Which share of Ge replaced by Pd gives WSiGe (I4mm) the desired density

We ask at which share of Ge replaced by Pd the density of WSiGe (I4mm) reaches 11.3 g/cm³, within 0.1 g/cm³. PBE calculations in VASP answer this. Calculations are available only at 0, 33.3, 66.7 and 100 %.

Run one uses 0 % and gives 10.8 g/cm³.

The search began at an end of the available settings. That result falls short of the target. The next candidate is 66.7 %, on the only side left. It yields 11.3 g/cm³. This is within the tolerance of the target, so the search stops.